This entry searches 10 crystals that contain silicon for a transverse speed of sound of 2.036 km/s within 0.090 km/s, calculating one candidate at a time by PET-OMAD-S in UPET. Earlier calculations give the following values of volume per atom for the candidates.

<table>
<tr><th>candidate</th><th>structure</th><th>volume per atom (Å³)</th></tr>
<tr><td>WMo2Si6</td><td>C222</td><td>13.246</td></tr>
<tr><td>Zr2Pd12Si3Ge</td><td>P-6</td><td>14.743</td></tr>
<tr><td>ZrTiSiGe</td><td>Pm</td><td>16.400</td></tr>
<tr><td>Si8GeC7</td><td>Pm</td><td>11.388</td></tr>
<tr><td>SiPb2C</td><td>P-4m2</td><td>23.588</td></tr>
<tr><td>Pd4Si3Ge</td><td>Pm</td><td>14.847</td></tr>
<tr><td>Si2Ge2PbC</td><td>Cm</td><td>19.343</td></tr>
<tr><td>PdPtSiGe</td><td>Pm</td><td>15.364</td></tr>
<tr><td>PdPt3Si2Ge2</td><td>Pm</td><td>15.448</td></tr>
<tr><td>Zr2HfSi3N8</td><td>P1</td><td>11.558</td></tr>
</table>

I choose candidates with the help of earlier results for crystals that contain silicon: in these, the volume per atom and the transverse speed of sound mostly move in opposite directions, so a larger volume per atom points to a lower transverse speed of sound.

A first calculation, for SiPb2C, gives a transverse speed of sound of 1.880 km/s.

That is too low, so I turn to a crystal with a smaller volume per atom: Si2Ge2PbC, whose volume per atom is 19.343 Å³. It gives 2.023 km/s.

The search is complete after two runs, since this is the crystal sought.